**Selection among crystals that contain titanium by formation energy**

The target is a formation energy of −2.66 eV/atom, with a tolerance of 0.10 eV/atom, and the candidates are 8 crystals that contain titanium. Their formation energy is calculated individually with r2SCAN in VASP 6.6.1.

The mean nearest-neighbour distance of each candidate is known from earlier calculations and is listed in the following table.

| candidate | mean nearest-neighbour distance (Å) |
|---|---|
| TiCu (P4/nmm) | 2.5831 |
| Ti2SeS (Imm2) | 2.5258 |
| TiPt2Mo5 (P-4m2) | 2.5442 |
| TiAl4Co2 (Cm) | 2.4968 |
| TiSn3S8 (R-3m) | 2.5112 |
| Ti2MoSiC2 (P-6m2) | 2.2067 |
| TiCo2Ir (P4/mmm) | 2.5895 |
| HfTi2SiO8 (Pmmm) | 1.9044 |

Among crystals that contain titanium, a larger mean nearest-neighbour distance has mostly gone with a higher formation energy in earlier results, and the choice is made accordingly.

Starting with TiPt2Mo5, one obtains −0.25 eV/atom.

Since the value is too high, the search moves to a smaller mean nearest-neighbour distance and takes HfTi2SiO8 (1.9044 Å), which yields −3.23 eV/atom.

The result falls short of the target. The next candidate is therefore Ti2MoSiC2, whose mean nearest-neighbour distance is larger at 2.2067 Å. Its result is −0.73 eV/atom.

For the target of −2.66 eV/atom, the required mean nearest-neighbour distance lies between 1.9044 Å and 2.2067 Å, as follows from the results collected and the rule applied in the search. No untried candidate has a mean nearest-neighbour distance within these bounds, so the search closes with no match. The closest result was that of HfTi2SiO8, −3.23 eV/atom.